We determine the pressure at which the volume per atom of Ni2PtSi3Ge3 (Amm2) reaches 13.93 Å³ to within 0.08 Å³, using r2SCAN calculations in VASP. No settings other than 0, 4, 8, 12 and 16 GPa were included in the calculations.

An initial run at 0 GPa yields 14.97 Å³.

The present value is too high. Because pressure lowers the volume per atom, the appropriate next setting is 4 GPa, and this yields 14.41 Å³.

A linear estimate based on the last two runs places the target near 7.4 GPa. The closest setting available is 8 GPa, which yields 13.96 Å³.

The target is reproduced within the tolerance, and the search terminates at this point.